For ZnCl2 (Pna2_1), at which share of Zn replaced by Mg does the density come to 2.113 g/cm³ within 0.060 g/cm³? This is settled by PBEsol calculations in VASP. Only 0, 25, 50, 75 and 100 % are on offer as run settings.

Starting at 50 %, the result is 2.379 g/cm³. Too high so far. A second run at 0 % is needed to see which way to move. Result: 2.976 g/cm³. Drawing a straight line through the last two points puts the target near 72 %. We run the nearest available setting, 75 %, and get 2.098 g/cm³. That is within the tolerance of the target, so the search stops here after three runs.